# Lattice parameter a of SiC (single layer) as a function of share of Si replaced by Ge

Which share of Si replaced by Ge brings the lattice parameter a of SiC (single layer) to 3.0913 Å? We accept results within 0.0060 Å. Each run is done with UPET at the PET-MAD-S 1.6 level. Only the settings 0, 25, 50, 75 and 100 % are available for runs.

Starting point: 75 %. This gives 3.1886 Å.

We are above the target. With one point the direction is unclear, so the next run is at 50 %. It yields 3.1561 Å.

A straight line through the last two points hits the target near 0 %. Running at 0 %, the closest setting, gives 3.0936 Å.

The result falls within the tolerance. The search is done, with three runs in total.

All runs from this page are collected here. They appear in the order they were made.

```json
[
  {"share replaced (%)": 75, "a (Å)": 3.1886},
  {"share replaced (%)": 50, "a (Å)": 3.1561},
  {"share replaced (%)": 0, "a (Å)": 3.0936}
]
```